At which pressure does the Fermi velocity of AlCo (CsCl type) come to 3.027 ×10⁵ m/s, within 0.010 ×10⁵ m/s? This is determined with PW91 in GPAW 26.7.0. The accessible settings are limited to 0, 3, 6 and 12 GPa.

At 0 GPa, the first run yields 2.809 ×10⁵ m/s.

With the first run at an end of the range and its value too low, the remaining candidates all lie on one side. 6 GPa comes next and yields 2.917 ×10⁵ m/s.

A straight line through the last two runs reaches the target at about 12.1 GPa. The nearest available setting, 12 GPa, gives 3.022 ×10⁵ m/s.

This meets the target within tolerance, which ends the search.